Question: at which share of S replaced by Se does the lattice parameter a of Li2S (antifluorite) come to 5.874 Å, within 0.020 Å? I answer it with PBE calculations in VASP. My choice is limited to 0, 25, 50, 75 and 100 %.

Starting point 75 %. Result: 5.940 Å. The result is too high. With only one point I do not know which way to move, so I run 100 %: 6.014 Å. A straight line through the last two runs reaches the target at about 53 %. The nearest setting available is 50 %, which gives 5.865 Å. This result is within the tolerance, so no further runs are needed.